The strain along [111] under uniaxial stress is varied until the mean nearest-neighbour distance of TaC (rock salt), calculated with N12 in VASP 6.6.1, lies within 0.001 Å of 2.200 Å. The choice is limited to -1.5, 0, +1.5 and +3 %, since runs are possible only there.

The first run, at 0 %, gives 2.205 Å.

The value so far is too high. Since stretching a crystal usually moves its atoms apart, the next setting is −1.5 %, which gives 2.200 Å.

The target is reached at −1.5 %, where the value is 2.200 Å.